Finding the pressure that sets the maximum atomic spin moment of BaMnSbF (P4/nmm)

Target: a maximum atomic spin moment of 3.335 μB for BaMnSbF (P4/nmm), within 0.030 μB. Setting: pressure. Method: PBEsol in VASP. Calculations are available only at 0, 1.5, 3 and 4.5 GPa.

We start at 1.5 GPa. This gives 3.285 μB. This is too low. One run does not show which way to go. A second run at 3 GPa gives 3.140 μB. The result moved away from the target. A run on the other side, at 0 GPa, yields 3.419 μB. No setting meets the tolerance. The target of 3.335 μB lies between the results for 0 GPa and 1.5 GPa, two neighbouring settings. The closer one is 1.5 GPa, with 3.285 μB. A straight line between the two results reaches the target near 0.9 GPa.